PBEsol calculations with the unnamed code locate the thickness of a film with (11-20) faces giving ThCd2 (P6/mmm) a mean nearest-neighbour distance of 3.034 Å (tolerance 0.002 Å). Calculations are available only at 5, 7.5, 10 and 12.5 Å.

At 7.5 Å, the result is 3.047 Å. This is too high, and one run does not show the direction, so a second run follows at 5 Å. It gives 3.176 Å. Reversing direction to 10 Å yields 3.033 Å. This is within tolerance of the target, and no further runs are needed.